Using WC in GPAW, we calculate the minimum direct gap of one candidate at a time, looking among 16 crystals that contain aluminium for one that gives 1.45 eV within 0.10 eV. Before these calculations, the crystal structures had been relaxed with a different method, PBEsol. Here is the mean atomic mass of each candidate, known before the search begins.

```json
[
  {"candidate": "AlBiO3", "structure": "cubic perovskite", "mean atomic mass (u)": 57},
  {"candidate": "Al2In2AsP3", "structure": "Pm", "mean atomic mass (u)": 56},
  {"candidate": "ScAlO3", "structure": "R3c", "mean atomic mass (u)": 24},
  {"candidate": "AlGa3In2P6", "structure": "P3m1", "mean atomic mass (u)": 54},
  {"candidate": "ScAlO3", "structure": "I4/mcm", "mean atomic mass (u)": 24},
  {"candidate": "Al3InAs3P", "structure": "Cm", "mean atomic mass (u)": 56},
  {"candidate": "YAlO3", "structure": "I4/mcm", "mean atomic mass (u)": 33},
  {"candidate": "Al2GaSb3", "structure": "P3m1", "mean atomic mass (u)": 81},
  {"candidate": "InAlN2", "structure": "I-42d", "mean atomic mass (u)": 42},
  {"candidate": "AlBPN", "structure": "R3m", "mean atomic mass (u)": 21},
  {"candidate": "YAl2GaN4", "structure": "Pm", "mean atomic mass (u)": 34},
  {"candidate": "Al2GaIn2P5", "structure": "Cm", "mean atomic mass (u)": 51},
  {"candidate": "AlGa3In2N6", "structure": "P3m1", "mean atomic mass (u)": 46},
  {"candidate": "Al2InSb2As", "structure": "Cm", "mean atomic mass (u)": 81},
  {"candidate": "AlGa5As6", "structure": "P3m1", "mean atomic mass (u)": 69},
  {"candidate": "Al2GaSbP2", "structure": "P3m1", "mean atomic mass (u)": 51}
]
```

When we look at earlier results for crystals that contain aluminium, a higher mean atomic mass tends to go with a smaller minimum direct gap. That gives us a sensible way to choose. First up is Al2GaSb3, for which we obtain 0.48 eV. Too low. The next candidate should have a lower mean atomic mass, so we take AlGa5As6, at 69 u, and get 0.54 eV. Since the value falls short, we look for a lower mean atomic mass. Al2In2AsP3 has 56 u, and its result is 1.00 eV. From a linear estimate through the last two points, the target lay near a mean atomic mass of 43 u. The nearest candidate left was InAlN2, with 42 u. Its result was 1.46 eV. This lies within the tolerance, so the search ends with this crystal.